# Selection of crystals of space group Cmm2 that contain phosphorus by lattice parameter a

This entry searches 12 crystals of space group Cmm2 that contain phosphorus for a lattice parameter a of 7.88 Å, allowing a deviation of 0.03 Å. Each candidate is calculated separately with PBEsol in VASP 6.6.1.

The mean atomic mass is already known for each candidate and is listed below:

| candidate | mean atomic mass (u) |
|---|---|
| Sc3Al3Ga2P8 | 37.69 |
| Ga2In2SbP3 | 72.97 |
| Ga2AsP | 61.34 |
| Mg3Sb2As2P2 | 58.69 |
| GaIn3Sb2P2 | 89.96 |
| Y3ZnTlAs2P2 | 83.14 |
| AlIn3Sb2P2 | 84.61 |
| AlGa3As2P2 | 55.99 |
| GaB3Sb2P2 | 50.95 |
| AlGaIn2As2P2 | 67.27 |
| Al2In2SbP3 | 62.29 |
| AlIn3As2P2 | 72.90 |

Among crystals of space group Cmm2 that contain phosphorus, a higher mean atomic mass has generally gone together with a larger lattice parameter a in earlier results, and the search makes use of this. The first calculation concerns GaB3Sb2P2, and the result is 7.11 Å. This is too low, so a crystal with a higher mean atomic mass is taken next: Ga2In2SbP3, whose mean atomic mass is 72.97 u. It gives 8.17 Å. A straight line through the last two results places the target at a mean atomic mass of about 66.95 u. Of the remaining candidates, AlGaIn2As2P2 comes nearest (67.27 u), and it gives 8.12 Å. A lower mean atomic mass is called for, as the last value was too high. For Mg3Sb2As2P2, with a mean atomic mass of 58.69 u, the calculation gives 8.67 Å. For Mg3Sb2As2P2, the value departs from the target rather than approaching it, which shows that the mean atomic mass is not all that matters. The search goes on. Since the value is too high, AlGa3As2P2 is calculated next, its mean atomic mass (55.99 u) being lower. The result is 7.85 Å. The target is reached by AlGa3As2P2, with 7.85 Å. A total of five runs was needed.